For ZnO (zinc blende), we look for the share of Zn replaced by Cd that gives a mean nearest-neighbour distance of 2.0428 Å within 0.0100 Å. The mean nearest-neighbour distance is calculated with PBE, using VASP 6.6.1. Runs can be done at 0, 25, 50, 75 and 100 %, and at no other setting.

The first setting tried is 0 %, which gives 2.0044 Å. The result of the first run, made at the edge of the range of settings, was below the target. This leaves settings on one side only. Of these, 50 % is run next, with the result 2.0692 Å. A straight line through the last two runs reaches the target at about 30 %. The nearest available setting is 25 %, and it gives 2.0399 Å. The value is close enough to the target of 2.0428 Å, so no further run is needed.